# Selection of a crystal with a prescribed formation energy from crystals of 5 elements

Out of 9 crystals of 5 elements, the search looks for one with a formation energy of -1.06 eV/atom ± 0.08 eV/atom. Each candidate is calculated in turn with PBEsol in VASP. For reference, the mean nearest-neighbour distances of the candidates, taken from earlier calculations, are as follows.

```
candidate	structure	mean nearest-neighbour distance (Å)
CdAgAuSiSe4	I-4	2.42
KH2Br2ClO	Pc	1.81
Al3Ga2In5Sb6As4	Pm	2.61
SrZrRuPbO6	I-4	2.11
Al4In4Bi4As3P	Imm2	2.58
NaGaHg2Se3S	Cm	2.45
Al5Ga2InAs6P2	Pm	2.43
Ca2MgP2H4O10	P-1	1.49
Si3GeAs4SeO	P1	2.14
```

The choice of candidate is guided by earlier results for crystals of 5 elements: where the mean nearest-neighbour distance is larger, the formation energy is mostly higher as well.

The search starts with NaGaHg2Se3S, which gives -0.51 eV/atom. The value is above the target. Next comes a crystal with a smaller mean nearest-neighbour distance: Si3GeAs4SeO, at 2.14 Å. Its result is -0.31 eV/atom. For Si3GeAs4SeO, the value departed from the target against expectation, which indicates that the mean nearest-neighbour distance is not the only relevant factor. As the result exceeds the target, the next candidate should have a smaller mean nearest-neighbour distance. KH2Br2ClO, with 1.81 Å, yields -1.05 eV/atom. As the result falls within the tolerance, this crystal is the one the search was for.